For Rb2Cr2O7 (C2/c), we seek the strain along [010] under uniaxial stress at which the transverse strain comes to −0.22 % within 0.04 %, using LDA calculations in VASP. Calculations are available only at -3, -1.5, +1.5 and +3 %, so the answer must be chosen from these settings.

The search begins at +3 % with a value of −0.47 %. Because a crystal that is stretched in one direction usually shrinks across it, a value that is too low calls for a move to −1.5 %. That setting gives 0.17 %.

The last two points, joined by a straight line, meet the target at roughly +1.2 %. The closest available setting is +1.5 %, with a result of −0.20 %. The result is within the tolerance, which ends the search after three runs.